Using PBE in GPAW with local orbitals, we look for the biaxial strain in its plane at which TiSn2S6 (single layer) reaches an ionisation energy of 6.56 eV, allowing a deviation of 0.01 eV. Runs exist for 0, +0.75, +1.5 and +2.25 % and for no other settings, so the question has to be answered on this grid.

The search begins at 0 %, where the value is 6.41 eV. Since the first run, made at the end of the range, gave a value that was too low, every setting that could raise it lies on the same side. We take +0.75 % next and find 6.47 eV. We continue in the same direction to +1.5 %, since the last step did not go far enough, and obtain 6.52 eV. From a straight line through the two latest points, the target should lie near +2.10 %. The closest setting available, +2.25 %, yields 6.56 eV. This is within the tolerance of the target, so the search ends here.